Adjusting the pressure to obtain a chosen minimum direct gap for NaAuRe2O8 (I-4)

To find out at which pressure the minimum direct gap of NaAuRe2O8 (I-4) equals 1.473 eV to within 0.010 eV, a series of r2SCAN calculations was run in the unnamed code. Only the settings 0, 1.5, 3, 4.5 and 6 GPa were available for the runs.

The search begins at 3 GPa, where the result is 1.565 eV. This is too high, and one run alone does not show which way to go, so a second run was made at 0 GPa, which gives 1.681 eV. A straight line through the last two runs reaches the target at about 5.4 GPa, so the next run was made at the nearest available setting, 6 GPa, which gives 1.470 eV. This value is sufficiently close to the target, and so no further runs were needed.